This search seeks the share of C replaced by Ge for which SiC (zinc blende) has a lattice parameter a of 4.40 Å, with a tolerance of 0.06 Å. Each run is a PW91 calculation performed in GPAW. Within this study, a crystal can be evaluated at 0, 25, 75 and 100 % only.

Starting at 75 %, one obtains 5.30 Å. The result lies above the target. To establish which way to proceed, the calculation is repeated at 100 %, with the result 5.61 Å.

A straight line through the last two results reaches the target at about 2 %. The nearest available setting, 0 %, gives 4.39 Å. With this result inside the tolerance, the search is complete after three runs.